In this exercise I search 8 crystals that contain lithium for a Young's modulus of 48.73 GPa, within 1.00 GPa, calculating one candidate at a time with MACE-MPA-0 in MACE 0.3.16.

From earlier calculations I already know the formation energy of every candidate:

\begin{tabular}{lrr}
\hline
candidate & structure & formation energy (eV/atom) \\
\hline
Li3Ag3AsP & P3m1 & -0.31 \\
NaLi7B4O10 & P1 & -2.37 \\
LiTi2Se4 & spinel & -1.15 \\
LiInSe2 & I4\_1/amd & -0.77 \\
Ca3Li3SbAsP & P-6 & -0.98 \\
Li2In2SiGe3O12 & P1 & -2.06 \\
Li2Ga2TeS3 & C2 & -0.91 \\
Li8Cd4Pd3Sn & Pm-3m & -0.36 \\
\hline
\end{tabular}

In earlier results for crystals that contain lithium, the formation energy and the Young's modulus mostly move in opposite directions: a higher formation energy usually means a lower Young's modulus. I let this guide the search. For NaLi7B4O10, the first candidate, I get a Young's modulus of 67.37 GPa. I need a lower value, so I go to a crystal with a higher formation energy. For Li2In2SiGe3O12, with −2.06 eV/atom, I get 114.80 GPa. The result for Li2In2SiGe3O12 moved away from the target, against the rule of thumb, so formation energy is not all that counts. I continue the search. I need a lower value, so I go to a crystal with a higher formation energy. For Li3Ag3AsP, with −0.31 eV/atom, I get 48.11 GPa. So this crystal is the one I wanted, and I stop here.